Which of 16 point defects in crystals that contain scandium has a substitution energy of 1.4 eV, within 0.3 eV? Calculations with r2SCAN in VASP 6.6.1 are run for one candidate at a time.

The starting point is the change in volume per atom of each candidate, taken from earlier calculations. The table lists them.

| candidate | crystal structure | defect | change in volume (%) |
|---|---|---|---|
| Y2ScGaN4 | R-3m | Al-doped, cell of 32 atoms | 0.3 |
| YSc3InN5 | R3m | O-doped, cell of 30 atoms | -0.3 |
| Sc5Pb3 | P6_3/mcm | Sb-doped, cell of 32 atoms | -0.5 |
| ScS | rock salt | N-doped, cell of 32 atoms | -1.9 |
| Sc3ZrN4 | Pm-3m | C-doped, cell of 32 atoms | 0.7 |
| ScPd6Sb | P4/mmm | As-doped, cell of 32 atoms | -0.8 |
| Sc2GaInO6 | R3 | Si-doped, cell of 40 atoms | -0.2 |
| Sc3InN4 | C2/m | Al-doped, cell of 32 atoms | -2.2 |
| LiSc2Pt | Heusler | Y-doped, cell of 32 atoms | 1.4 |
| Sc3AlN4 | I4/mmm | In-doped, cell of 32 atoms | 2.3 |
| LuScTa2O8 | P2 | Mo-doped, cell of 24 atoms | -0.5 |
| Sc5AlN6 | P2/m | S-doped, cell of 24 atoms | 4.4 |
| Sc2Al | P6_3/mmc | Si-doped, cell of 36 atoms | -0.9 |
| ScN | zinc blende | Pb-doped, cell of 32 atoms | 2.0 |
| ScAl2InS6 | R3 | Ga-doped, cell of 40 atoms | 0.4 |
| ScB2 | P6/mmm | N-doped, cell of 24 atoms | -1.9 |

Among point defects in crystals that contain scandium, the change in volume per atom and the substitution energy mostly rise together, according to earlier results. The search uses this relation.

The first candidate is O-doped YSc3InN5. Its substitution energy comes out as -2.9 eV.

The result is below the target. Moving to a larger change in volume per atom leads to In-doped Sc3AlN4, whose change in volume per atom is 2.3 %. The calculation gives 2.5 eV.

The last two results define a straight line that meets the target at a change in volume per atom near 1.8 %. The candidate Pb-doped ScN, with 2.0 %, comes closest. The calculation gives 5.7 eV.

Contrary to the expected trend, Pb-doped ScN takes the value further from the target. This shows that the change in volume per atom is not the only factor. The search continues. Since the result is too high, a candidate with a smaller change in volume per atom is chosen. Si-doped Sc2GaInO6 has a change in volume per atom of -0.2 % and gives 0.3 eV.

Drawing a straight line through the two latest results gives a change in volume per atom of roughly 0.2 %. Among those left, Al-doped Y2ScGaN4 lies nearest, at 0.3 %. It yields 1.6 eV.

This crystal meets the target of 1.4 eV within the tolerance. Five runs were needed in total.